The aim is to find, among 8 point defects in crystals that contain iridium, one with a substitution energy of 2.46 eV to within 0.10 eV. Each candidate is calculated in turn with SevenNet-l3i5 in SevenNet 0.13.0. Earlier calculations give the change in volume per atom of each candidate:

```
candidate    crystal structure                      defect  change in volume (%)
VIr3                Cu3Au type  Co-doped, cell of 32 atoms                 -0.75
AlCuIr                    Pmmm  Ag-doped, cell of 24 atoms                  1.91
IrRu                      R-3m  Pt-doped, cell of 32 atoms                  0.22
Al6Ni2IrRu3               P4mm  Cu-doped, cell of 24 atoms                  0.70
Al2CuIr                 P6_3mc  Au-doped, cell of 32 atoms                  1.05
IrO2                  P4_2/mnm   P-doped, cell of 24 atoms                  3.53
Co3IrSi3Ge                  R3  Au-doped, cell of 32 atoms                  2.23
Ba2IrO4                 I4/mmm   F-doped, cell of 35 atoms                  0.67
```

In earlier results for point defects in crystals that contain iridium, the change in volume per atom and the substitution energy mostly rose together, with a larger change in volume per atom matching a higher substitution energy. This informs which candidate comes next.

Starting with F-doped Ba2IrO4, we obtain -1.55 eV.

This is too low, so the next candidate has a larger change in volume per atom: P-doped IrO2, with 3.53 %. It gives 2.49 eV.

This crystal falls within the tolerance and is therefore the match. The search took two runs.